Sought is the share of K replaced by Ba that brings the density of K (bcc) to 1.59 g/cm³, to within 0.20 g/cm³, as calculated with PET-OMAD-S in UPET. The setting must be one of 0, 25, 50, 75 and 100 %, as no other runs are possible.

Starting at 50 %, the result is 2.22 g/cm³. The result lies above the target. To find the direction, a second run is made at 75 %: 3.05 g/cm³.

Next comes 25 %, the available setting nearest to 31 %, where a straight line through the last two runs reaches the target. It gives 1.51 g/cm³. Since this lies within the tolerance of the target value, no further runs are needed.